For Hf3Ti2N5 (R-3m) I looked for the strain along [0001] under uniaxial stress that gives a volume per atom of 10.91 Å³, accepting a deviation of up to 0.01 Å³. The calculations were done with PET-OMat-S in UPET 0.3.1. The settings open to me are -1, 0, +1 and +2 %. Nothing in between can be run.

My first setting was +2 %, which gives 11.00 Å³. It is known that stretching a crystal usually gives it more volume. The value I have is too high, so I stepped to 0 % on the appropriate side and obtained 10.91 Å³. That is close enough. The answer is 0 %, with 10.91 Å³, found in two runs.